Search among crystals that contain bismuth by longitudinal speed of sound

Calculations with MACE-MPA-0 in MACE, done for one candidate at a time, are used to find which of 11 crystals that contain bismuth has a longitudinal speed of sound of 2.0 km/s, within 0.1 km/s. For each candidate, the table gives the known mean atomic mass.

| candidate | mean atomic mass (u) |
|---|---|
| Ba4BiSb2AsO12 (I4/mmm) | 63 |
| AlGaBi2 (Pmc2_1) | 129 |
| Ca8Bi4SO (Cmmm) | 86 |
| LaRuBi2O6 (R3) | 75 |
| Al2Ga2Bi2S9 (Pbam) | 60 |
| Gd4BiSbO4 (Pmmn) | 102 |
| PtBi2 (I4/mmm) | 204 |
| ZnNiBi2 (P-3m1) | 136 |
| La2InBiO6 (P-6m2) | 70 |
| AuBiP2O7 (C2) | 53 |
| Cu3BiTe4 (I-42m) | 114 |

For crystals that contain bismuth, earlier results point to a trend: a higher mean atomic mass mostly comes with a lower longitudinal speed of sound. The choice of candidates follows it.

A first calculation, for Al2Ga2Bi2S9, yields a longitudinal speed of sound of 3.8 km/s. This is too high, so a crystal with a higher mean atomic mass comes next: ZnNiBi2, whose mean atomic mass is 136 u. It gives 3.1 km/s. Since the result is too high, the next candidate has a higher mean atomic mass. PtBi2, with 204 u, gives 2.0 km/s. After three runs, PtBi2 gives 2.0 km/s, which meets the target.